Which of these 10 crystals that contain aluminium has a volume per atom of 15.2 Å³, within 0.6 Å³? We calculate the volume per atom with PET-OMat-S in UPET 0.3.1, one candidate at a time. We do know one thing in advance: the mean atomic mass of each candidate, listed below.

```
candidate            mean atomic mass (u)
AlGaBiP (Pmm2)                         84
Al2Ni9Pd (P4/mmm)                      57
Al2SnPbO6 (P4/mmm)                     48
Al5Ga3In2Sb10 (Pm)                     90
Al3Fe5 (Cmmm)                          45
TaAlCoRu (Pmmm)                        92
AlCo5Ag6 (P3m1)                        81
Hf3V3Al6C10 (P-3m1)                    44
AlGa2N3 (Pm)                           35
Al2NiAg (P-6m2)                        55
```

We can use what is known about crystals that contain aluminium. In earlier results, those with a higher mean atomic mass mostly had a larger volume per atom, and we choose the next candidate accordingly.

The search starts at AlGa2N3, and the volume per atom we obtain is 11.4 Å³.

The result is below the target, so the next candidate should have a higher mean atomic mass. We take Al3Fe5, whose mean atomic mass is 45 u, and get 11.6 Å³.

Too low. We therefore choose Al2NiAg, with a higher mean atomic mass of 55 u, and obtain 14.6 Å³.

This crystal meets the target of 15.2 Å³ within the tolerance, so it is the one we were looking for. The search took three runs.